AlBAs2 (P-4m2): finding the pressure that gives the wanted minimum direct gap

Using PBEsol in Quantum ESPRESSO, I searched for the pressure at which AlBAs2 (P-4m2) has a minimum direct gap of 0.46 eV, within 0.01 eV. As for the grid, it covers 0, 2, 4 and 6 GPa and nothing in between, since no other settings could be run.

The first run, at 0 GPa, gives 0.58 eV. With the first run at the end of the range already too high, the search could only move one way. Running 2 GPa gave 0.54 eV.

Drawing a straight line through the last two points puts the target near 6.0 GPa. At 6 GPa, the closest setting available, the result is 0.47 eV. That matches 0.46 eV within tolerance, so the search is done.